For Lu2Si2O7 (C2/m), the pressure is to be found at which the lattice parameter b comes to 8.738 Å, with a tolerance of 0.030 Å. The runs are done with PBEsol in SIESTA 5.4.2. Only the settings 0, 4, 8, 12 and 16 GPa can be used for the runs.

The first run is made at 0 GPa, and 8.812 Å is obtained. It is known that pressure usually shortens the lattice parameters. With the current value too high, the search was therefore moved to 4 GPa, which gave 8.687 Å. Between the neighbouring settings 0 GPa and 4 GPa the target of 8.738 Å is crossed, yet neither result falls within the tolerance. The best result, 8.687 Å, was obtained at 4 GPa. If a straight line is drawn between the two results, 8.738 Å is reached at about 2.4 GPa.